### Which of the crystals that contain aluminium has the minimum direct gap we want?

Among 11 crystals that contain aluminium, which one has a minimum direct gap of 5.6 eV, within 0.1 eV? I find out with PBEsol+D3 calculations in PySCF, one crystal at a time. For the structures themselves I relied on a prior relaxation with PBEsol. The mean atomic mass is known for all candidates. The table below shows it.

| candidate | structure | mean atomic mass (u) |
|---|---|---|
| Al2Se3 | R3 | 58.2 |
| AlSb | zinc blende | 74.4 |
| AlP | wurtzite | 29.0 |
| AlInP2 | P3m1 | 50.9 |
| AlN | rock salt | 20.5 |
| AlIn3P4 | P-4m2 | 61.9 |
| Al6AsP5 | P3m1 | 32.6 |
| AlBBiAs | R3m | 80.4 |
| Al2Te3 | R3 | 87.4 |
| AlBiO3 | cubic perovskite | 56.8 |
| Al2GaAs2P | P3m1 | 50.8 |

Among crystals that contain aluminium, earlier results show that a higher mean atomic mass mostly comes with a smaller minimum direct gap. So I use the mean atomic mass to decide which candidate to try.

Starting with AlSb, I find 1.6 eV. I need a higher value, so I go to a crystal with a lower mean atomic mass. For AlN, with 20.5 u, I get 5.6 eV. That fits 5.6 eV within the tolerance, and the search ends after two runs.